Calculations with PBEsol in CP2K 2026.2 are run on 9 crystals of space group P6_222 in turn. The aim is a lattice parameter c of 5.9167 Å. The tolerance is 0.0800 Å.

The following table lists the mean atomic mass of the candidates, which is already known.

```
candidate,mean atomic mass (u)
GeO2,34.9
NbSi2,49.7
VGe2,65.4
NbGe2,79.4
TaGe2,108.7
SnSe2,92.2
SiO2,20.0
SnS2,60.9
CrSi2,36.1
```

The choice of candidates is guided by earlier results for crystals of space group P6_222. In these, the lattice parameter c is mostly larger when the mean atomic mass is higher. Candidate one is SnS2. It yields 7.9614 Å. This result is too high. The next candidate therefore has a lower mean atomic mass. It is GeO2, with a mean atomic mass of 34.9 u. Its result is 5.9706 Å. This is the crystal the search was looking for. It was found after two runs.